# Finding a crystal with the wanted volume per atom among crystals that contain sulfur

Using r2SCAN in VASP 6.6.1, I went through 10 crystals that contain sulfur one at a time to find one with a volume per atom of 34.9 Å³, allowing 0.7 Å³.

I already had the mean atomic mass for all candidates:

<table>
<tr><th>candidate</th><th>mean atomic mass (u)</th></tr>
<tr><td>Sn4TeS3 (R-3m)</td><td>87.3</td></tr>
<tr><td>Zn4SnS5 (R-3m)</td><td>54.1</td></tr>
<tr><td>Mg3CdS4 (C2/m)</td><td>39.2</td></tr>
<tr><td>Y4SbAsS3 (P-6m2)</td><td>72.1</td></tr>
<tr><td>Sn4Se3S5 (R3m)</td><td>72.7</td></tr>
<tr><td>Bi4Se3SI4 (Pm)</td><td>134.4</td></tr>
<tr><td>CsS2 (I4/mmm)</td><td>65.7</td></tr>
<tr><td>Rb2Li2SeS (P2_1/m)</td><td>49.3</td></tr>
<tr><td>CdZnS2 (P6_3mc)</td><td>60.5</td></tr>
<tr><td>MgZn3Se2S2 (R3m)</td><td>55.3</td></tr>
</table>

I relied on a trend seen in earlier results for crystals that contain sulfur: a higher mean atomic mass mostly came with a larger volume per atom.

First I calculated Sn4TeS3. Its volume per atom was 26.3 Å³.

Too low, so I moved to a higher mean atomic mass and tried Bi4Se3SI4, whose mean atomic mass is 134.4 u. The result was 34.6 Å³.

That matched the target of 34.9 Å³ within the tolerance, which made this crystal the answer.